The question is which strain along [0001] under uniaxial stress brings the Fermi velocity of Si2GeC (R3m) to 6.320 ×10⁵ m/s within 0.060 ×10⁵ m/s. It is answered by runs with PBE in VASP. Results can be obtained at -3, -1.5, 0 and +1.5 % only.

The search starts at 0 %. The result is 7.111 ×10⁵ m/s. The result lies above the target. The direction is not yet known from a single run. A second run at +1.5 % gives 7.610 ×10⁵ m/s. The linear estimate from the last two runs is about -2.4 %. The next run uses the nearest available setting, -3 %, and gives 6.325 ×10⁵ m/s. This is within the tolerance. The search ends.